For ZrTiWSi6 (P2), I look for the biaxial strain in the (001) plane that brings the in-plane stress to 3.0 GPa, with a tolerance of 0.6 GPa. Each run is an r2SCAN calculation in VASP 6.6.1. For this question, I am limited to -1.5, -0.75, +0.75 and +1.5 %.

I begin at -1.5 %, which gives -6.8 GPa.
My result is too low at this point. Since more stretching needs more tensile stress, the next setting should be -0.75 %. It gives -3.2 GPa.
A linear estimate based on the last two runs gives about +0.54 %. Since +0.75 % is the nearest setting available, I run it and find 3.2 GPa.
That is close enough to the target of 3.0 GPa, and I stop after three runs.